At which pressure does the volume per atom of TaVN2 (P-6) come to 10.36 Å³, within a tolerance of 0.01 Å³? This is established through calculations with PBE using Quantum ESPRESSO. For this purpose, computations are limited to the values 0, 1.5, 3, 4.5 and 6 GPa.

The search begins at 0 GPa, where the result is 10.50 Å³.
It is known that pressure lowers the volume per atom. As the value at this stage is too high, the search proceeds to 3 GPa, which gives 10.39 Å³.
According to a linear estimate from the last two runs, the target lies at about 3.8 GPa. The calculation is carried out at 4.5 GPa, the nearest available setting, and produces 10.34 Å³.
The search ends without a setting that meets the tolerance. The target of 10.36 Å³ falls between the values obtained for 3 GPa and 4.5 GPa, two neighbouring settings, and the nearer result is that of 4.5 GPa, namely 10.34 Å³. Interpolating linearly between them gives an estimate of about 3.9 GPa.

For reference, the runs are tabulated below in the order of their execution.

```
pressure (GPa)	volume per atom (Å³)
0	10.50
3	10.39
4.5	10.34
```